The question addressed here is at which biaxial strain in the (001) plane the density of CaEuMn4P4 (P2/m) reaches 5.28 g/cm³, within 0.01 g/cm³, and it is answered by MACE-MPA-0 calculations in MACE. Calculations are available only at -1.6, -0.8, 0, +0.8 and +1.6 %, so the answer can be given only in terms of these settings.

The first setting tried is −1.6 %, which gives 5.34 g/cm³.

It is established that stretching a crystal usually lowers its density. As the value found up to this point is too high, the search continued at −0.8 %, where the calculation gave 5.28 g/cm³. This falls within the tolerance around the target of 5.28 g/cm³, so the search closes after two runs.